Target: a Young's modulus of 32.62 GPa, within 8.00 GPa, among 11 crystals that contain cobalt. Each candidate is calculated with PET-OMat-S in UPET 0.3.1, one after the other.

Earlier calculations give the volume per atom of each candidate, listed below.

| candidate | volume per atom (Å³) |
|---|---|
| FeCoB2 (Pmma) | 7.86 |
| LiFe3Co3Ge4 (R3m) | 12.59 |
| Co2Cu2SbAs (P4mm) | 14.44 |
| Co6Ru (C2/m) | 11.30 |
| Mn3Al2Co6Sb (P-3m1) | 12.19 |
| Co3Cu2AgSn2 (Pmm2) | 14.39 |
| CoSb2 (Pa-3) | 20.31 |
| BaCoF6 (R-3m) | 14.28 |
| FeCoPd (Imm2) | 11.97 |
| Mn2CoNi (P4/mmm) | 12.05 |
| Co5NiCu2 (P4/mmm) | 11.11 |

Among crystals that contain cobalt, a larger volume per atom mostly goes with a lower Young's modulus, according to earlier results. This guides the choice of candidates.

1. The search starts with Mn2CoNi, which gives 192.84 GPa.
2. To lower the result, the search moves to a larger volume per atom, choosing Co2Cu2SbAs (14.44 Å³). Its result is 102.72 GPa.
3. The result lies above the target. Next is CoSb2, whose volume per atom of 20.31 Å³ is larger, and the calculation gives 27.18 GPa.

The value meets the target 32.62 GPa within the tolerance, so this crystal is the result of the search.